This search concerns LiScF4 (R-3m). We want its mean nearest-neighbour distance to come to 2.1125 Å, within 0.0004 Å, by choosing the shear strain between [0001] and [1-100]. Each setting is calculated with PBE in Quantum ESPRESSO. Settings in between cannot be run. The allowed settings are 0, +1.5, +3 and +4.5 %.

We begin with 0 %. This gives 2.1181 Å. The first run used the setting at one end of the range, and its result was too high. Only settings on one side of it are left. The next run uses +1.5 %. It gives 2.1154 Å. A linear estimate from the last two runs points to about +3.1 %. We take the nearest setting, +3 %. The result is 2.1127 Å. At +3 %, the result is 2.1127 Å. This lies within the tolerance. The search ends after three runs.